# A target elastic constant C33 among crystals that contain potassium

We are looking among 10 crystals that contain potassium for one with an elastic constant C33 of 76 GPa, give or take 6 GPa. Each candidate is calculated separately with SevenNet-0+D3(BJ) in SevenNet 0.13.0. Here is the formation energy of each candidate, as found in earlier calculations.

```
candidate          formation energy (eV/atom)
K3NaTe2O8 (P-3m1)                     -1.5042
KLaSn2O6 (P4/mmm)                     -2.2605
KLiNb2O6 (R3)                         -2.4839
K3NaS2O8 (P-3m1)                      -2.0209
RbKSn2O3 (R-3m)                       -1.5432
KLiBi2O6 (R3)                         -1.2206
KNa4LiSb2 (R-3m)                      -0.4339
KTaO2 (P6_3/mmc)                      -2.1894
K3NaSe2O8 (P-3m1)                     -1.5139
KLiTaNbS6 (R3)                        -1.0382
```

For crystals that contain potassium, earlier results point to a pattern: when the formation energy is higher, the elastic constant C33 is mostly lower. We choose candidates with that in mind.

We start with KLiNb2O6: 184 GPa. Since that is too high, we choose RbKSn2O3, with a higher formation energy of -1.5432 eV/atom, and obtain 35 GPa. Fit a straight line to the last two results and the target falls at a formation energy of roughly -1.8021 eV/atom. We take K3NaS2O8, with -2.0209 eV/atom, and get 77 GPa. This is the crystal we were after, found after three runs.